# Screening crystals that contain zinc for a target density of states near the Fermi level

This memo covers a search through 13 crystals that contain zinc for a density of states near the Fermi level of 0.69 states/eV per atom, with a tolerance of 0.03 states/eV per atom. I run BLYP calculations in SIESTA on one candidate at a time. For each candidate I already have the mean atomic mass:

```
candidate  structure  mean atomic mass (u)
La2ZnPt       P4/mmm                   135
La2ZnRh       P4/mmm                   112
MgZn            Pmma                    45
Ca2ZnPt         Amm2                    85
La2ZnPd       P4/mmm                   112
La2ZnAg       P4/mmm                   113
ZnNi3N         Pm-3m                    51
ZnCu            Pmma                    64
BaZn       CsCl type                   101
Y2ZnPt        P4/mmm                   110
Mg3ZnN         Pm-3m                    30
La2ZnAu       P4/mmm                   135
ZnCd3N         Pm-3m                    83
```

I picked the candidate using earlier results for crystals that contain zinc, where the density of states near the Fermi level is mostly higher when the mean atomic mass is higher.

The first calculation, for ZnCd3N, gives a density of states near the Fermi level of 0.54 states/eV per atom. That is too low, so the next candidate should have a higher mean atomic mass. I chose BaZn, whose mean atomic mass is 101 u. It gives 0.67 states/eV per atom. That is within tolerance of the target, so this is the crystal the search was for.